Calculations (PBE, the unnamed code) are used to find at which thickness of a film with (11-20) faces the ionisation energy of BeCdTeSe (P3m1) equals 5.47 eV, to within 0.01 eV. Only the settings 6.2, 8.3, 10.4 and 12.5 Å are available for calculation.

The first run is made at 6.2 Å. Result: 5.69 eV. The first run was made at an end of the available range and gave a value that was too high, so only settings on one side remain. 10.4 Å was run next and gave 5.52 eV. Further in the same direction, at 12.5 Å, a value of 5.47 eV is found. This meets the target of 5.47 eV within the tolerance. No further runs were made.